**The pressure at which La2ScAlO6 (P4/mmm) reaches the wanted mean nearest-neighbour distance**

Our aim was to tune the pressure until the mean nearest-neighbour distance of La2ScAlO6 (P4/mmm) came within 0.001 Å of 2.052 Å. All runs were done in Quantum ESPRESSO 7.5 with LDA. Only the settings 0, 1.5, 3 and 4.5 GPa were possible for the runs.

The run at 4.5 GPa comes out at 2.038 Å.

So far the value is too low. We know that pressure usually brings the atoms closer together, so the next step was 1.5 GPa, which gave 2.047 Å.

Drawing a straight line through the last two results puts the target near −0.2 GPa, so we ran the closest available setting, 0 GPa, and got 2.052 Å.

This meets the target of 2.052 Å within the tolerance, which ends the search.